# Finding the biaxial strain in the (110) plane that gives GaP (zinc blende) the wanted density

For GaP (zinc blende), the task is to tune the biaxial strain in the (110) plane until the density is 4.17 g/cm³ to within 0.01 g/cm³. The calculations were done with r2SCAN in VASP. Runs are limited to -0.5, 0, +0.5 and +1 %, and no other settings are available.

First run: +0.5 %, giving 4.10 g/cm³. As the value is too low and stretching a crystal usually lowers its density, the search shifts to −0.5 %. That run gave 4.17 g/cm³. Good enough, as it's inside the tolerance, and the search ends there.